Among 11 crystals that contain antimony, which one has a minimum direct gap of 4.682 eV (within 0.060 eV)? We compute candidates singly with PBE in Quantum ESPRESSO 7.5. We start from the mean nearest-neighbour distance of the candidates, which earlier calculations provide and the following table shows.

| candidate | structure | mean nearest-neighbour distance (Å) |
|---|---|---|
| Na2Pb6BiSbO12 | R-3 | 2.200 |
| GaSbAsP | R3m | 2.517 |
| Cd2Sb2O7 | Fd-3m | 2.074 |
| AlGa2SbAs2 | Cm | 2.516 |
| LiSbTe2 | R-3m | 3.048 |
| B4SbP3 | P-43m | 2.029 |
| NaLiSb2F12 | R-3m | 1.959 |
| Na3Sb | Fm-3m | 3.262 |
| Na2BiSbO4 | C2 | 2.144 |
| Sr2AlSbO6 | Fm-3m | 2.110 |
| Pb2SbBr | P3m1 | 3.127 |

Earlier results on crystals that contain antimony guide the search. In that group, crystals whose mean nearest-neighbour distance is larger mostly have a smaller minimum direct gap.

The first candidate is Pb2SbBr, and its minimum direct gap comes out as 0.688 eV. Since the value is too low, we choose NaLiSb2F12, with a smaller mean nearest-neighbour distance of 1.959 Å, and obtain 4.664 eV. That matches the target 4.682 eV within the tolerance, and the search stops at this crystal after two runs.